**MoSe2 (R3m): setting the band gap through the choice of number of layers**

The question is at which number of layers the band gap of MoSe2 (R3m) reaches 0.891 eV, within 0.040 eV. I approached it with r2SCAN+rVV10 calculations in VASP. These values refer to structures relaxed beforehand with PBE+D3(BJ). No settings other than 1, 2, 3 and 4 layers can be used for the runs.

At 1 layer, the calculation gives 1.664 eV. An extreme setting was used first, and the value it produced is too high. The remaining options are all on one side, so the next run is at 2 layers, with the result 1.212 eV. Since the previous step helped but did not suffice, 3 layers was tried next and gave 1.019 eV. Going further in the same direction, at 4 layers, the result was 0.916 eV. This agrees with 0.891 eV within the tolerance, so no further runs are needed.